### Search for a target minimum direct gap among crystals of space group R-3m

Which of 11 crystals of space group R-3m has a minimum direct gap of 1.40 eV, within 0.20 eV? To answer this, the minimum direct gap is computed with r2SCAN, using VASP 6.6.1, for one candidate at a time. Values of the formation energy for the candidates are known from earlier calculations and are collected below.

```
candidate	formation energy (eV/atom)
Ba3Nb2O8	-3.215
Y3InN4	-1.514
TaAuN2	-0.624
RbBiF4	-2.764
LaTlTe2	-1.360
YSc2GaN4	-1.587
Sr2TeSe	-2.192
Li4NF	-1.300
GaIn3N4	0.031
BaZnO2	-2.131
NbAgN2	-0.372
```

The choice is guided by earlier results for crystals of space group R-3m, in which a higher formation energy was mostly accompanied by a smaller minimum direct gap.

Starting with TaAuN2, the search obtains a minimum direct gap of 0.60 eV.

The value falls short of the target. The next choice is Li4NF, which has a lower formation energy of -1.300 eV/atom, and the calculation gives 1.30 eV.

This is close enough to the target of 1.40 eV, and the search among the crystals ends here.